Screening films with (11-20) faces for a set value of ionisation energy

This search runs through 12 films with (11-20) faces to find an ionisation energy of 5.388 eV, allowing 0.100 eV. Calculations with PBE in SIESTA are done for one crystal at a time. The structures used here are those obtained by relaxation with PBEsol.

The table lists the band gap of each candidate, taken from earlier calculations.

\begin{tabular}{lrrr}
\hline
candidate & crystal structure & film & band gap (eV) \\
\hline
SrMoSnO6(11-20) & P312 & 5.3 Å & 1.569 \\
GaInSbP(11-20) & P3m1 & 8.4 Å & 1.013 \\
B2PN(11-20) & R3m & 7.2 Å & 0.169 \\
Ga4InAs2P3(11-20) & R3m & 7.9 Å & 1.195 \\
CaAl2Si2(11-20) & P-3m1 & 8.3 Å & 0.386 \\
GeSn(11-20) & P3m1 & 8.6 Å, H-capped & 0.734 \\
Li2AlCuAs2(11-20) & R3m & 4.1 Å & 1.342 \\
Sc2Tl5Bi3Te10(11-20) & – & 11 Å, Sc at the surface & 0.484 \\
Al2GaP2N(11-20) & P3m1 & 5.5 Å & 0.612 \\
AlGaAsN(11-20) & P3m1 & 3.6 Å & 2.280 \\
HfZnO3(11-20) & R3c & 5.3 Å & 2.937 \\
AlN(11-20) & wurtzite & 6.2 Å & 2.899 \\
\hline
\end{tabular}

Earlier results for films with (11-20) faces show that those with a larger band gap mostly have a higher ionisation energy. This guides the choice.

Starting with CaAl2Si2(11-20), the result is 3.642 eV. To raise the value, a candidate with a larger band gap is taken: AlGaAsN(11-20), at 2.280 eV. The result is 5.329 eV. The result matches the target of 5.388 eV within the tolerance. This crystal is the one looked for.